The goal is the share of Al replaced by Ga that brings the Young's modulus of Al4CO4 (Cmc2_1) to 124 GPa, with a tolerance of 2 GPa. The runs use MACE-MPA-0 in MACE. Only the settings 37.5, 50, 87.5 and 100 % are available for runs.

The first run, at 100 %, gives 103 GPa.

The first run uses a setting at the end of the available range and gives a value that is too low. Only settings on one side remain, so the next run uses 87.5 %, which gives 107 GPa.

The last two runs, joined by a straight line, point to roughly 34 %. At 37.5 %, the nearest available setting, the result is 139 GPa.

From a linear estimate on the last two points, the target lies at about 61 %. The run at the nearest setting, 50 %, gives 125 GPa.

With the result inside the tolerance around the target of 124 GPa, the search finishes after four runs.